Among 9 crystals that contain selenium, we look for one that reaches a minimum direct gap of 0.883 eV, within 0.090 eV, calculating each candidate with SCAN in VASP. We use crystal structures that HSE06 relaxed beforehand. The known mean atomic mass of all candidates appears in the following table.

\begin{tabular}{lrr}
\hline
candidate & structure & mean atomic mass (u) \\
\hline
Pb3TeSe2 & P2/m & 151 \\
GaCuSe2 & R-3m & 73 \\
GaCuSe2 & I-42d & 73 \\
HfPb2Se4 & I4/mmm & 130 \\
Ba2HfSe4 & I4/mmm & 110 \\
CdSnPb2Se4 & R3m & 120 \\
Mg6Se5S & C2/m & 48 \\
MgZnSe2 & R3m & 62 \\
Mg2CdSeS2 & Cmc2\_1 & 51 \\
\hline
\end{tabular}

To choose among the candidates, the search uses what earlier results show for crystals that contain selenium, namely that a higher mean atomic mass mostly comes with a smaller minimum direct gap.

The search starts with MgZnSe2, whose minimum direct gap comes out as 2.112 eV. Since the value is too high, we choose Ba2HfSe4, with a higher mean atomic mass of 110 u. The calculation gives 0.981 eV. Joining the last two results by a straight line, we expect the target at a mean atomic mass of about 114 u. CdSnPb2Se4, at 120 u, lies nearest and gives 0.492 eV. The search ends here without a match. The results so far, together with the rule that guides the search, place the wanted crystal at a mean atomic mass between 110 u and 120 u, but none of the untried candidates falls in that range. The closest result is that of Ba2HfSe4, at 0.981 eV.